### Determination of the biaxial strain in the (010) plane at which VCu3Se2S2 (Cmm2) attains a given mean nearest-neighbour distance

The mean nearest-neighbour distance of VCu3Se2S2 (Cmm2) is to be brought to 2.288 Å, with a tolerance of 0.001 Å, by varying the biaxial strain in the (010) plane. All values are obtained from PBE calculations in VASP. Only a limited set of settings is available for the calculations, namely -2.4, -1.2, 0, +1.2 and +2.4 %.

A starting value of 2.280 Å is obtained at -1.2 %. The next setting is fixed by the observation that stretching a crystal usually moves its atoms apart. As the present value is too low, the run is made at 0 %. It gives 2.284 Å. A straight line through the last two runs reaches the target at about +1.2 %. The nearest available setting is +1.2 %, which gives 2.289 Å. This is within the tolerance, and the search is ended.